A search among crystals that contain nitrogen for a given Debye temperature

Which of 11 crystals that contain nitrogen has a Debye temperature of 934 K, within 30 K? To find out, we calculate the Debye temperature of one candidate after another with AM05 in SIESTA.

To guide the choice, the table below gives the known mean atomic mass of every candidate.

| candidate | mean atomic mass (u) |
|---|---|
| ScAlN2 (R-3m) | 24.99 |
| MoN2 (P6_3/mmc) | 41.32 |
| Cd2NF (R-3m) | 64.46 |
| ScGaN2 (R-3m) | 35.67 |
| HfN (rock salt) | 96.25 |
| NbN (rock salt) | 53.46 |
| TiHgN2 (P3m1) | 69.12 |
| ZrN (rock salt) | 52.62 |
| YGaN2 (P-4m2) | 46.66 |
| InN (zinc blende) | 64.41 |
| TiN (rock salt) | 30.94 |

Earlier results for crystals that contain nitrogen show that those with a higher mean atomic mass mostly have a lower Debye temperature. This guides the choice of the next candidate. For NbN, the first crystal calculated, the result is 615 K. This is too low, so a crystal with a lower mean atomic mass is next: ScAlN2, whose mean atomic mass is 24.99 u. It gives 963 K. It matches the target of 934 K within the tolerance, and the search stops after two runs.